Locating a crystal with a set transverse speed of sound among crystals of space group P3m1 that contain nitrogen

Which of 15 crystals of space group P3m1 that contain nitrogen has a transverse speed of sound of 3.360 km/s, within 0.080 km/s? Candidates are run in turn with PET-OMAD-S in UPET 0.3.1. Table of volumes per atom for all candidates, taken from earlier calculations:

```
candidate    volume per atom (Å³)
AlB5N6                       6.62
ZrHfN2                      11.54
HfTiMoN3                    10.25
TaNbVN3                      9.96
HfTiWN3                     10.23
ScAlN2                      12.26
TaWMoN3                     10.22
Ta3VC2N2                    10.42
Y2GaN3                      15.72
GaIn4As3N8                  14.45
Ga2PN                       15.49
Al4Ga2As3N3                 16.15
AlMoN2                      11.02
ZrTi2W3N6                   10.11
ScAlInN3                    10.66
```

In earlier results for crystals of space group P3m1 that contain nitrogen, volumes per atom and transverse speeds of sound mostly moved in opposite directions: a larger volume per atom, a lower transverse speed of sound. This trend guides the selection here. Starting with HfTiMoN3, the calculated transverse speed of sound is 2.771 km/s. This is too low, so a crystal with a smaller volume per atom is next: TaNbVN3, with 9.96 Å³. It gives 4.521 km/s. Above target. The next candidate, HfTiWN3, has a larger volume per atom of 10.23 Å³ and returns 2.809 km/s. The result is too low. ZrTi2W3N6, with a smaller volume per atom (10.11 Å³), follows and gives 4.171 km/s. The value exceeds the target. Next is TaWMoN3, which has a larger volume per atom (10.22 Å³). Result: 3.289 km/s. That matches the target of 3.360 km/s, so this crystal is the one sought. The search is complete after five runs.